Calculations with PBEsol in VASP are used to identify which of 11 crystals of space group Imma reaches a density of 5.73 g/cm³, within 0.30 g/cm³, by taking the candidates one at a time. The following table gives the known mean atomic mass of each candidate.

| candidate | mean atomic mass (u) |
|---|---|
| Pb2C | 142 |
| MgHgTe2 | 120 |
| Mg2TiO4 | 23 |
| TaAlCu | 90 |
| MgAl2O4 | 20 |
| Zr2SiN4 | 38 |
| NaSnS2 | 51 |
| ScGa2InN4 | 44 |
| SiO2 | 20 |
| HfNbN2 | 75 |
| LaIn2 | 123 |

The choice of candidates is guided by what earlier results show for crystals of space group Imma, namely that those with a higher mean atomic mass mostly have a higher density. The first candidate is ScGa2InN4, and its density comes out as 6.92 g/cm³. Being above the target, the result points toward a lower mean atomic mass, so we calculate Mg2TiO4 (23 u) and find 3.56 g/cm³. A straight line through the last two results puts the target at a mean atomic mass of about 37 u. Of the candidates left, Zr2SiN4 comes nearest, at 38 u, and it gives 5.41 g/cm³. The results gathered so far, read alongside the rule that steered the search, point to a mean atomic mass somewhere between 38 u and 44 u for the crystal we are looking for. None of the remaining candidates lies in that range, so the search stops here. Of all the crystals computed, Zr2SiN4 came nearest, at 5.41 g/cm³.